The aim is to find the biaxial strain in the (0001) plane for which AlGa3O6 (R3) has a minimum direct gap of 4.47 eV, with a tolerance of 0.02 eV. Each run is a calculation with r2SCAN in VASP 6.6.1. Results can be looked up for the settings -0.8, 0, +0.8 and +1.6 %, but not for any intermediate setting.

The first run, at 0 %, gives 4.38 eV. This value is too low. With only one run we cannot tell in which direction to move, so we try −0.8 % next and get 4.48 eV. This meets the target within the tolerance. In total the search took two runs. Interpolation between the runs places an exact 4.47 eV at about −0.720 %.